At what biaxial strain in the (001) plane does the static permittivity of CaClF (P4/nmm) come to 8.84, within a tolerance of 0.06? This is settled by calculations at the LDA level in Quantum ESPRESSO. Calculations are, however, available only at -1.5, -0.75, 0, +0.75 and +1.5 %, so the answer must be drawn from these settings alone.

The first run, at 0 %, gives 9.38.

To learn how the value responds, a second calculation is carried out at +1.5 %, the first having come out too high. It yields 10.02.

A straight line through the last two runs reaches the target at about -1.27 %. The nearest available setting is -1.5 %, which gives 8.85.

The result lies within the tolerance, so no further runs are needed.